### Finding the biaxial strain in the (0001) plane that gives LiAlSn2O6 (R3) a chosen density

We want the biaxial strain in the (0001) plane that brings the density of LiAlSn2O6 (R3) to 5.484 g/cm³. A deviation of up to 0.010 g/cm³ is accepted. The runs use SevenNet-l3i5, in SevenNet. The available settings are -1.2, 0, +1.2 and +2.4 %. No others can be run.

At 0 %, the starting point, the value is 5.580 g/cm³. The result so far is too high. Physics gives a guide here: stretching a crystal usually lowers its density. Following it, we choose +2.4 % and obtain 5.398 g/cm³. A linear estimate from the last two points puts the target near +1.3 %. We run at +1.2 %, the closest setting on offer, and get 5.488 g/cm³. The target is met, so the search finishes.